Screening crystals that contain silicon by density

Among 13 crystals that contain silicon, we search for a density of 8.9 g/cm³, with a tolerance of 0.2 g/cm³. The density is calculated for one candidate after another, with PBEsol in VASP.

Below is the known mean atomic mass for each candidate.

```json
[
  {"candidate": "NiPdSi2", "structure": "P2_1", "mean atomic mass (u)": 55},
  {"candidate": "Si5C", "structure": "Imm2", "mean atomic mass (u)": 25},
  {"candidate": "ZrHf2PdSi4", "structure": "Pm", "mean atomic mass (u)": 83},
  {"candidate": "SiGe2Sn3N8", "structure": "Cm", "mean atomic mass (u)": 46},
  {"candidate": "Si5Sn7", "structure": "Pm", "mean atomic mass (u)": 81},
  {"candidate": "ZrHfSi2S8", "structure": "P422", "mean atomic mass (u)": 49},
  {"candidate": "ZrSi2Ge2C", "structure": "Imm2", "mean atomic mass (u)": 51},
  {"candidate": "Ti2TaPdSi4", "structure": "Pmmm", "mean atomic mass (u)": 62},
  {"candidate": "LaRu3SiGe", "structure": "P6_3/mmc", "mean atomic mass (u)": 90},
  {"candidate": "SiGeO4", "structure": "P6_3", "mean atomic mass (u)": 27},
  {"candidate": "ZrTi3Si4", "structure": "Pmmm", "mean atomic mass (u)": 43},
  {"candidate": "NiPdSi2", "structure": "P2_1/m", "mean atomic mass (u)": 55},
  {"candidate": "SnSiO4", "structure": "P4_122", "mean atomic mass (u)": 35}
]
```

Among crystals that contain silicon, a higher mean atomic mass mostly goes with a higher density. This is known from earlier results. It guided my choice.

The first candidate is Si5C. Its density comes out as 2.6 g/cm³. Since the result is too low, we look for a higher mean atomic mass. ZrHf2PdSi4 has 83 u. Its result is 8.4 g/cm³. From the last two results, a straight line suggests a mean atomic mass near 88 u. We take LaRu3SiGe, whose mean atomic mass is 90 u. The result is 9.0 g/cm³. This is within the tolerance of the target. So this is the crystal we were looking for.